Identification of a crystal with a specified minimum direct gap among crystals of three elements

The search concerns which of 13 crystals of three elements has a minimum direct gap of 1.882 eV to within 0.100 eV. Candidates are evaluated one by one using BLYP in VASP. Structural relaxation was performed separately, using PBE, before the properties were computed. The mean atomic mass of each candidate, known beforehand, is listed below.

```
candidate          mean atomic mass (u)
GaInS2 (I222)                     62.17
Pb5SeS4 (R-3m)                   124.32
LaScO3 (I4/mcm)                   46.37
GaAlN2 (P3m1)                     31.18
AlB6Sb7 (R3)                      67.44
TiSiC2 (P6_3mc)                   24.99
La3ScO6 (R-3)                     55.77
OsAsP (Pmn2_1)                    98.71
Na3ScCl6 (P2_1/c)                 32.66
Na3Li3Sb2 (P3m1)                  41.66
GaInSe2 (I222)                    85.62
LaAlO3 (I4/mcm)                   42.78
OsSbP (Pmn2_1)                   114.32
```

Candidates are selected on the basis that, for crystals of three elements, earlier results mostly link a higher mean atomic mass with a smaller minimum direct gap.

Calculation of the first candidate, GaInSe2, gives 0.203 eV. A lower mean atomic mass is sought next because the value is too low, and LaScO3, with a mean atomic mass of 46.37 u, gives 3.459 eV. A straight line through the last two results places the target at a mean atomic mass of about 65.38 u. Of the remaining candidates, AlB6Sb7 (67.44 u) lies closest and gives 1.887 eV. The search ends with AlB6Sb7, whose value of 1.887 eV lies within the tolerance. Three runs were performed in total.